### Selecting from crystals of the Cu3Au type by transverse speed of sound

The task: find which of 14 crystals of the Cu3Au type reaches a transverse speed of sound of 1.30 km/s, within 0.09 km/s, calculating one candidate at a time with PBEsol in Quantum ESPRESSO.

The table lists the mean nearest-neighbour distance of each candidate from earlier calculations.

| candidate | mean nearest-neighbour distance (Å) |
|---|---|
| GaAu3 | 2.869 |
| NaPb3 | 3.426 |
| Ag3Au | 2.868 |
| Al3Ag | 2.851 |
| Pt3Sn | 2.830 |
| NbIr3 | 2.743 |
| Pt3Rh | 2.744 |
| CaTl3 | 3.361 |
| PdRu3 | 2.680 |
| Ni3Pb | 2.648 |
| AgIr3 | 2.743 |
| HfIr3 | 2.773 |
| MgAu3 | 2.880 |
| AlAu3 | 2.855 |

For crystals of the Cu3Au type, earlier results link a larger mean nearest-neighbour distance to lower values of transverse speed of sound in most cases, which guides the choice of candidate.

Calculated first, NaPb3 gives 1.19 km/s. Too low. Moving to a smaller mean nearest-neighbour distance, the next candidate is CaTl3 (3.361 Å), which yields 1.26 km/s. That meets the target of 1.30 km/s, and the search stops after two runs.